The task is to find, among 17 crystals that contain magnesium, one with an effective electron mass of 0.389 mₑ, within 0.010 mₑ. Candidates are calculated one by one with PBEsol in VASP. Earlier calculations give the band gap for each candidate. The values are listed below.

| candidate | structure | band gap (eV) |
|---|---|---|
| MgZn2TeS2 | P3m1 | 0.46 |
| Mg2ZnCdO4 | P4mm | 0.60 |
| Mg4TiSnO8 | F-43m | 2.96 |
| Mg3Cd3Se5S | P3m1 | 1.23 |
| Mg2GeO4 | I-42d | 3.26 |
| Mg3HfSn2O9 | P4/mmm | 0.74 |
| MgZn4CdTe6 | Cm | 1.07 |
| MgGa2GeN4 | Pmm2 | 0.93 |
| Mg3HgTe2S2 | Cm | 0.77 |
| Mg2Zn2CdS5 | R3m | 1.71 |
| Li4Mg4As3P | P-43m | 1.22 |
| MgZn2CdO4 | Ima2 | 0.88 |
| MgCd3Se2S2 | Cmm2 | 1.18 |
| Mg3ZnSi2O8 | P-3m1 | 3.99 |
| Mg8Hg4TeSe4S7 | P3m1 | 0.60 |
| Cs3Mg3BrCl8 | Cm | 4.63 |
| Mg2AlGa3O8 | Cm | 2.79 |

Among crystals that contain magnesium, those with a larger band gap mostly have a larger effective electron mass. We use this trend to choose the next candidate. The first candidate is Mg4TiSnO8. Its effective electron mass comes out at 0.346 mₑ. Below target. We move to a larger band gap and calculate Mg2GeO4, at 3.26 eV. This gives 0.351 mₑ. Too low. Next comes Mg3ZnSi2O8, whose band gap is larger at 3.99 eV. Its result is 0.385 mₑ. Its result meets the target of 0.389 mₑ. This crystal is the answer.